Search among 15 indium-doped crystals that contain phosphorus for one with a change in volume per atom of 2.230 %, with a tolerance of 0.100 %. The change in volume per atom of each candidate is calculated in turn, with r2SCAN in the unnamed code. Distances to the site's neighbours for each candidate, from earlier calculations:

```
candidate   crystal structure                      defect  mean distance to neighbours (Å)
GaP                      R-3m  In-doped, cell of 52 atoms                             2.54
GaAlP2                    R3m  In-doped, cell of 28 atoms                             2.55
Mg2PN3                 Cmc2_1  In-doped, cell of 48 atoms                             2.32
Zn2Ge2As3P                 C2  In-doped, cell of 32 atoms                             2.57
MgSnAsP            I2_12_12_1  In-doped, cell of 40 atoms                             2.62
Zn2Si2As3P                 C2  In-doped, cell of 48 atoms                             2.56
BeCdSn2P4                 I-4  In-doped, cell of 32 atoms                             2.54
Pd5SnP                 P4/mmm  In-doped, cell of 28 atoms                             2.85
ZnSiP2                  I-42d  In-doped, cell of 32 atoms                             2.50
Cd2AsP3                    C2  In-doped, cell of 24 atoms                             2.72
ZnGeP2                  I-42d  In-doped, cell of 40 atoms                             2.52
Al3GaP2N2                P3m1  In-doped, cell of 32 atoms                             2.21
Cd2Sn2Sb3P                 C2  In-doped, cell of 32 atoms                             2.76
BP                zinc blende  In-doped, cell of 54 atoms                             2.31
SrCaZn4P4                C2/m  In-doped, cell of 30 atoms                             2.55
```

Guiding the choice: in earlier results for indium-doped crystals that contain phosphorus, those with a larger distance to the site's neighbours mostly had a smaller change in volume per atom.

Starting with In-doped Pd5SnP, the result is -0.194 %. Since this falls short, a candidate with a smaller distance to the site's neighbours is chosen: In-doped ZnGeP2 (2.52 Å), which returns 1.591 %. Below target, so the next pick is In-doped ZnSiP2, whose distance to the site's neighbours, 2.50 Å, is smaller. Result: 2.194 %. That matches the target within tolerance, and the search ends with this crystal.